The task is to find, among 14 crystals that contain oxygen, one with a density of 1.897 g/cm³, within 0.100 g/cm³. Candidates are calculated one by one with PBEsol in CP2K. Candidates and their known mean atomic mass:

| candidate | mean atomic mass (u) |
|---|---|
| SiO2 (Fd-3m) | 20.03 |
| BaTiO3 (cubic perovskite) | 46.64 |
| LaLuTaNbO8 (P2) | 59.64 |
| SrZrO3 (P4mm) | 45.37 |
| ScTaO4 (I-4m2) | 48.32 |
| Ti2SnPb3O9 (P4/mmm) | 65.34 |
| Ba3Ti2SnO9 (P4/mmm) | 51.36 |
| Li2NbBiO6 (Amm2) | 41.18 |
| GaCuSeO (P3m1) | 57.06 |
| Sr4Bi2O (I4/mmm) | 112.06 |
| WMoO6 (P4/n) | 46.97 |
| YScNb2O8 (I-4) | 37.31 |
| Ba2ZnWO6 (Fm-3m) | 61.99 |
| MgRh2O4 (spinel) | 42.02 |

Earlier data on crystals that contain oxygen help here. Those with a higher mean atomic mass tend to have a higher density. So the mean atomic mass points to the next candidate. Sr4Bi2O is calculated first. It gives 5.843 g/cm³. Too high. Next comes a crystal with a lower mean atomic mass, LaLuTaNbO8 (59.64 u). Result: 7.816 g/cm³. The result for LaLuTaNbO8 moved away from the target. This goes against the rule of thumb. So the mean atomic mass is not all that counts. The search goes on. Since the result is too high, the next candidate has a lower mean atomic mass. This is YScNb2O8, with 37.31 u. Its result: 5.396 g/cm³. The result is above the target. So the next pick is SiO2, with a lower mean atomic mass of 20.03 u. It gives 1.918 g/cm³. That is close enough to 1.897 g/cm³. This crystal is the answer.